A target maximum zone-centre phonon frequency without LO shift among elemental crystals

Target: a maximum zone-centre phonon frequency without LO shift of 83.8 cm⁻¹, within 9.0 cm⁻¹. Candidates: 13 elemental crystals. Each is calculated in turn with PBEsol in VASP.

Known values of the mean nearest-neighbour distance, from earlier calculations:

```
candidate,mean nearest-neighbour distance (Å)
Zr (P6/mmm),2.952
Au (P6_3/mmc),2.876
Ge (Cmcm),2.454
Ge (Ia-3),2.454
Ag (P6/mmm),2.697
In (I4_1/amd),3.039
Ge (hcp),2.911
Hf (P6/mmm),2.910
Rb (hcp),4.937
Ni (P6_3/mmc),2.445
Co (Fd-3m),2.394
Pb (I4_1/amd),3.183
Ti (hcp),2.840
```

Earlier results for elemental crystals suggest that a larger mean nearest-neighbour distance usually comes with a lower maximum zone-centre phonon frequency without LO shift. The search uses this.

For Co, the first candidate, the maximum zone-centre phonon frequency without LO shift comes out as 468.6 cm⁻¹. The result exceeds the target, so a crystal with a larger mean nearest-neighbour distance follows. Pb, with 3.183 Å, gives 89.1 cm⁻¹. A match. Search finished after two runs.